The aim is to identify, among 11 crystals that contain silver, a crystal whose bulk modulus is 58 GPa within 5 GPa. Candidates are calculated sequentially with PBEsol, using VASP.

Values of formation energy for the candidates, as obtained in earlier calculations, are collected below.

<table>
<tr><th>candidate</th><th>structure</th><th>formation energy (eV/atom)</th></tr>
<tr><td>Ag2SiO3</td><td>Cmcm</td><td>-1.42</td></tr>
<tr><td>AgBr</td><td>rock salt</td><td>-0.38</td></tr>
<tr><td>Cu2AgRh</td><td>P4/mmm</td><td>0.11</td></tr>
<tr><td>Ag2AuSn</td><td>P-6m2</td><td>0.06</td></tr>
<tr><td>AgAu3O2</td><td>R-3m</td><td>0.01</td></tr>
<tr><td>Ag2PbS2</td><td>P-3m1</td><td>-0.22</td></tr>
<tr><td>Al2Ag2SeS3</td><td>C2</td><td>-0.71</td></tr>
<tr><td>Ag2AsPN4</td><td>I-4</td><td>0.16</td></tr>
<tr><td>YAg2B2C</td><td>I4/mmm</td><td>-0.11</td></tr>
<tr><td>AlGaAg2Te4</td><td>I-4</td><td>-0.26</td></tr>
<tr><td>CaMgInAgSe4</td><td>I-4</td><td>-0.90</td></tr>
</table>

Among crystals that contain silver, a higher formation energy has in earlier results mostly gone with a higher bulk modulus, and the choice is made accordingly. For the first candidate, Ag2AsPN4, the bulk modulus comes out as 171 GPa. Since the value exceeds the target, the search moves to a lower formation energy and takes CaMgInAgSe4 (-0.90 eV/atom). Its result is 45 GPa. Joining the two latest results by a straight line gives a formation energy of roughly -0.79 eV/atom for the target. Among those left, Al2Ag2SeS3, with -0.71 eV/atom, lies nearest. Its result is 70 GPa. The search concludes with no crystal identified. By the guiding rule and the values obtained in three runs, the formation energy of the wanted crystal should lie between -0.90 eV/atom and -0.71 eV/atom. Among the candidates not yet tried, none has a formation energy in that range. Of the results, Al2Ag2SeS3 came closest, at 70 GPa.